I looked for a crystal with a density of states near the Fermi level of 0.58 states/eV per atom, within 0.03 states/eV per atom, among 9 films that contain hafnium, working through them one at a time with PBEsol in GPAW 26.7.0. From earlier calculations, the mean nearest-neighbour distance of each candidate is already known, as the table below shows.

| candidate | crystal structure | film | mean nearest-neighbour distance (Å) |
|---|---|---|---|
| HfNi2Si2(100) | I4/mmm | 7.4 Å | 2.3385 |
| Zr3Hf(0001) | P6_3/mmc | 10.2 Å | 3.0084 |
| HfIr3(111) | – | 9 Å, Hf at the surface | 2.7182 |
| Sc3Hf2B5C5(11-20) | – | 7 Å, Hf at the surface | 1.8993 |
| HfMoSi(001) | Pnma | 4.1 Å | 2.5781 |
| HfTiRu2(110) | – | 9 Å, Ti at the surface | 2.6191 |
| HfCo2Si(110) | P4/mmm | 3.9 Å | 2.4469 |
| HfNiSiGe(010) | P2_1/m | 5.5 Å | 2.3780 |
| HfW(110) | CsCl type | 9.3 Å | 2.7569 |

In earlier results for films that contain hafnium, the ones with a larger mean nearest-neighbour distance mostly have a higher density of states near the Fermi level too, so I picked candidates with that in mind. The first candidate was HfMoSi(001), with a density of states near the Fermi level of 0.88 states/eV per atom. To bring the value down, the next candidate needed a smaller mean nearest-neighbour distance, so I took HfNi2Si2(100) (2.3385 Å), which gave 0.82 states/eV per atom. Since the result was above the target, I moved to Sc3Hf2B5C5(11-20), with a smaller mean nearest-neighbour distance of 1.8993 Å, and got 0.26 states/eV per atom. We have now finished three runs without finding a suitable crystal. Taken together, the search rule and the results suggest a mean nearest-neighbour distance somewhere between 1.8993 Å and 2.3385 Å, with 0.58 states/eV per atom as the value we were after, but there is no candidate left to try in that range. For reference, the closest value came from HfNi2Si2(100), which gave 0.82 states/eV per atom.